At which biaxial strain in the (0001) plane does the maximum zone-centre phonon frequency without LO shift of Al2O3 (R-3c) come to 755 cm⁻¹, within 2 cm⁻¹? This question is addressed by PET-OMAD-S+D3(BJ) calculations performed with UPET. The search is restricted to the discrete settings -2.25, -1.5, -0.75 and 0 %.

An initial run at 0 % yields 744 cm⁻¹.

With the extreme setting yielding an insufficient value in the first run, the remaining candidates all lie on a single side. The subsequent calculation at −0.75 % returns 756 cm⁻¹.

The result agrees with 755 cm⁻¹ to within the tolerance, so the search ends here, after two runs in total.